The question: at which pressure does the minimum direct gap of SrCd3F8 (Pm-3m) reach 3.642 eV, within 0.010 eV? We answer it with PW91 calculations in SIESTA 5.4.2. The setting is limited to a fixed set. It can take 0, 2, 4, 6 and 8 GPa, and nothing in between.

Starting at 2 GPa gives 3.567 eV. The value is too low. We do not yet know the direction, so we try 4 GPa. This gives 3.642 eV. This meets the target of 3.642 eV. The search took two runs.